A wanted band gap among crystals of space group Amm2

The search covers 13 crystals of space group Amm2. Goal: a band gap of 0.540 eV, within 0.100 eV. Each candidate is run separately with revPBE in Quantum ESPRESSO. The crystal structures were relaxed beforehand with PBEsol.

Known in advance, the mean atomic mass of each candidate is listed below:

```
candidate      mean atomic mass (u)
BaSrZr2O6                      50.3
CaZr3Pb2O9                     58.1
CoPt5Si2Ge                    129.2
La2Ni4Si3Ge                    66.9
SrCaHf2O6                      58.1
Cs2CdSnBr5Cl                   93.2
CoNi5Si2Ge                     53.5
TaNb2Co3SiGe2                  79.7
TiSnO3                         42.9
La2Ni4SiGe3                    75.9
SrCaZr2O6                      40.6
BaZr3Pb2O9                     64.6
SrZr3Pb2O9                     61.3
```

Among crystals of space group Amm2, those with a higher mean atomic mass mostly have a smaller band gap, according to earlier results. The choice follows that.

1. Starting with BaSrZr2O6 gives 3.374 eV.
2. To bring the value down, the next candidate has a higher mean atomic mass: Cs2CdSnBr5Cl (93.2 u). It returns 0.605 eV.

Done in two runs: this crystal is the one that was looked for.